We set out to find which of 11 crystals of space group Imm2 has a minimum direct gap of 0.550 eV, within 0.100 eV, calculating the minimum direct gap with PBEsol in Quantum ESPRESSO for one candidate at a time. Before these calculations, the crystal structures had been relaxed with PBE. The mean atomic mass of every candidate is already known and is listed in the table below.

```
candidate  mean atomic mass (u)
HfAl2PbO6                    54
CaZn2TeS2                    60
ScAlInN3                     38
AlGa2As3                     65
SrHfAl2O6                    42
Cd3TeSeS                     96
BaTi2PbO6                    54
Zn2BeTeS2                    55
B3PN2                        15
MgZn2O3                      34
Cd3Te2Se                    112
```

For crystals of space group Imm2, previous results indicate that the minimum direct gap tends to be smaller where the mean atomic mass is higher, and the choice of the next candidate followed this trend.

Our starting point was HfAl2PbO6, for which the calculation gave 3.337 eV.

This is too high, so we turned next to a crystal with a higher mean atomic mass, namely Cd3TeSeS, whose mean atomic mass is 96 u. It gave 0.313 eV.

That was lower than wanted, so the search continued with AlGa2As3, which has a lower mean atomic mass at 65 u. Its result was 0.601 eV.

This is the crystal that was sought, so the search ended here after three runs.